At which biaxial strain in its plane does the work function of HfTaTe4 (single layer) reach 4.480 eV, within 0.005 eV? Calculations with PBE in VASP answer this. The data set covers 0, +1, +2 and +3 % and no other settings.

The first run, at +3 %, gives 4.539 eV.

The first run used a setting at one end of the range. Its result was too high. Only settings on one side are left. The next run uses +1 % and gives 4.479 eV. The result is within the tolerance, so no further run is needed.